Using LDA in GPAW 26.7.0, we calculate the band gap of 11 crystals that contain lead one by one until one reaches 0.404 eV within 0.060 eV. Before these calculations, we relax the crystal structures with HSE06. Each candidate comes with a known mean atomic mass, listed below.

```
candidate	mean atomic mass (u)
SnPbTeSe (Pm)	133.1
SnPbTe2 (R3m)	145.3
Ca2PbO4 (I4/mmm)	50.2
Au2SiPbS4 (I222)	94.7
ZnCdPbSe3 (P3m1)	103.7
Ge3PbTe4 (Cm)	116.9
ZnHgPbSe3 (P3m1)	118.3
SiPbO4 (I-4)	49.9
NbAlPb2O6 (Fm-3m)	63.0
CsRbPb2Br6 (P4/mmm)	111.2
SnPbSe2 (R3m)	121.0
```

The choice follows a trend in earlier results for crystals that contain lead: a higher mean atomic mass usually comes with a smaller band gap. The first candidate is Ca2PbO4, and its band gap comes out as 1.559 eV. The result exceeds the target. We therefore pick ZnCdPbSe3, whose mean atomic mass is higher at 103.7 u, and obtain 0.928 eV. Too high. The next candidate, SnPbTeSe, has a higher mean atomic mass (133.1 u) and yields 0.412 eV. With this result the search finds its crystal and stops after three runs.